Search among 13 crystals of 5 elements for a maximum zone-centre phonon frequency without LO shift of 787.30 cm⁻¹, within 20.00 cm⁻¹. Method: PET-OMat-S in UPET, one candidate per run. For each candidate, the volume per atom is already available from earlier calculations. Values are listed below.

| candidate | volume per atom (Å³) |
|---|---|
| Ni2PdRuSi2Ge2 (Pm) | 14.0 |
| Mg2Cd2TeSeS2 (Amm2) | 28.0 |
| MnAl5Co2AuPt (Pm) | 13.4 |
| Nb3Ni3Si2GeSn (Pm) | 15.9 |
| MnGeSb2TeSe4 (Cm) | 27.3 |
| Zr2CoNi2RuSi4 (C222) | 14.2 |
| K2In2IBr2Cl (P4mm) | 35.9 |
| CuAg2HgAs2S6 (P1) | 22.4 |
| CoNiPdPtSi8 (R3m) | 14.6 |
| CaCu2SnSe3S (Cm) | 25.4 |
| SrCaTaRuO6 (F-43m) | 12.7 |
| Mg2FeNi4RhC2 (I4/mmm) | 11.4 |
| Ni2PdPtSi2Ge2 (Pm) | 14.5 |

Guide for the choice: in earlier results on crystals of 5 elements, those with a larger volume per atom mostly had a lower maximum zone-centre phonon frequency without LO shift.

First candidate: Mg2Cd2TeSeS2. Its maximum zone-centre phonon frequency without LO shift is 329.51 cm⁻¹.

The value is too low. Mg2FeNi4RhC2, with a smaller volume per atom of 11.4 Å³, comes next and gives 779.15 cm⁻¹.

With a target of 787.30 cm⁻¹, this crystal meets the criterion, and no further crystals are needed.